## Screening of films with (001) faces by ionisation energy

Which of 13 films with (001) faces has an ionisation energy of 5.231 eV, within 0.090 eV? The ionisation energy is calculated with LDA in GPAW 26.7.0 for one candidate at a time.

Earlier calculations provide the band gap for all candidates. These values are collected below.

| candidate | crystal structure | film | band gap (eV) |
|---|---|---|---|
| BaSnPbO4(001) | – | 13 Å, Pb at the surface | 2.40 |
| SrCa2S3(001) | – | 9 Å, Ca at the surface | 2.32 |
| TiO2(001) | I4_1/amd | 14.2 Å | 1.39 |
| RbKF2(001) | – | 11 Å, K at the surface | 5.38 |
| SrPb2S3(001) | – | 9 Å, Pb at the surface | 0.93 |
| RbF(001) | rock salt | 10.9 Å | 5.14 |
| LiBr(001) | rock salt | 10.8 Å | 4.90 |
| Fe3Se2S4(001) | – | 8 Å, Se at the surface | 0.29 |
| Si5Se2O8(001) | – | 9 Å, Se at the surface | 2.19 |
| Sc2AlN3(001) | Cmcm | 4.3 Å | 1.00 |
| SiGe(001) | Pmma | 5.5 Å, H-capped | 1.70 |
| Al2O3(001) | C2/m | 16.3 Å | 3.01 |
| ZnSnO3(001) | C2/m | 17.4 Å | 1.43 |

The choice of candidates is guided by earlier results for films with (001) faces, in which a larger band gap mostly coincides with a higher ionisation energy. The first candidate is Fe3Se2S4(001), with an ionisation energy of 4.974 eV. This result is too low, so the next candidate has a larger band gap: SrPb2S3(001), with 0.93 eV. It gives 4.732 eV. The value for SrPb2S3(001) departs from the expected trend and moves away from the target. This shows that the band gap is not the sole influence. The search continues. Because the result is too low, SiGe(001) is calculated next. Its band gap of 1.70 eV is larger, and it yields 5.255 eV. This is the crystal that was looked for, and the search ends.